Shear modulus across crystals that contain tin: searching for a target value

To find which of 12 crystals that contain tin has a shear modulus of 11.50 GPa within 2.00 GPa, I calculated the shear modulus for one candidate at a time with SevenNet-0 in SevenNet. For each candidate, the formation energy is known from earlier work. The table lists them.

| candidate | formation energy (eV/atom) |
|---|---|
| SnSiO4 (P2_1) | -2.09 |
| ZnSnSbAs (I2_12_12_1) | -0.13 |
| Ti5SnP6 (C2/m) | -0.96 |
| NiAu2Pd3Sn2 (Pmm2) | -0.28 |
| Ti6AlSn (P-3m1) | -0.34 |
| CaTa4Sn3O14 (R-3m) | -2.46 |
| Mg6CdSn (P4/mmm) | -0.09 |
| CaCuAuSn2 (P-1) | -0.42 |
| InAuSn (P4/nmm) | -0.22 |
| Mg2SnF6 (P-62m) | -2.96 |
| Sn2BiSbO7 (Imma) | -1.47 |
| Sn2SeS (R-3m) | -0.42 |

A rule of thumb from earlier work on crystals that contain tin: where the formation energy is higher, the shear modulus is mostly lower. This guides the choice here.

First up is SnSiO4, with a shear modulus of 15.21 GPa. We are above the target, so I chose Sn2BiSbO7, which has a higher formation energy (-1.47 eV/atom). The calculation gives 65.49 GPa. Contrary to the rule of thumb, Sn2BiSbO7 ends up further from the target, so other things besides the formation energy matter. We are above the target, so I chose Mg6CdSn, which has a higher formation energy (-0.09 eV/atom). The calculation gives 6.79 GPa. A linear estimate from the last two results suggests a formation energy of about -0.20 eV/atom. Among those left, InAuSn is closest with -0.22 eV/atom. Its result is 5.68 GPa. That goes against the rule of thumb: InAuSn is further from the target, so the formation energy alone doesn't decide it. We are below the target, so I chose CaCuAuSn2, which has a lower formation energy (-0.42 eV/atom). The calculation gives 9.50 GPa. So this crystal is the one, found after five runs.